I looked for a crystal with a formation energy of −0.8015 eV/atom, within 0.1000 eV/atom, among 14 crystals that contain aluminium, working through them one at a time with PBEsol in VASP.

Earlier calculations give the volume per atom for every candidate, and I have collected these in the following table.

\begin{tabular}{lrr}
\hline
candidate & structure & volume per atom (Å³) \\
\hline
VAlO4 & I4\_1/a & 9.81 \\
Al5Sb2As3 & Cm & 25.33 \\
La2ScAlO6 & I4/m & 11.85 \\
Al3In2BN6 & Cm & 11.16 \\
Al4CoNiPt2 & I4mm & 13.06 \\
Al2Ga2SbAsP2 & Cm & 22.88 \\
AlAuSe2 & R3m & 24.86 \\
LuAl2InO6 & Cm & 11.99 \\
CaZrAl2O6 & P4/mmm & 9.72 \\
Al2TeC & R3m & 18.98 \\
CeAlGe & I4\_1md & 21.46 \\
KNaAl2Ge2 & P4mm & 23.40 \\
LaYAl2O6 & Imm2 & 10.47 \\
YSc2AlO6 & R-3 & 11.68 \\
\hline
\end{tabular}

Since earlier results for crystals that contain aluminium show that a larger volume per atom mostly comes with a higher formation energy, I let this guide the choice.

I started with KNaAl2Ge2, whose formation energy came out at −0.1931 eV/atom.

That is too high, so next I took a crystal with a smaller volume per atom: CeAlGe, whose volume per atom is 21.46 Å³. It gave −0.5755 eV/atom.

The last two results, joined by a straight line, point to a volume per atom of about 20.31 Å³. Among the remaining crystals Al2TeC is closest, with 18.98 Å³, and it gave 0.0689 eV/atom.

The rule of thumb failed for Al2TeC, whose result lay further from the target, so the volume per atom alone does not settle it. The search continued from that point. Since the result was above the target, I moved to Al4CoNiPt2, with a smaller volume per atom of 13.06 Å³, and got −0.8015 eV/atom.

This is therefore the crystal the search was meant to find, reached after four runs.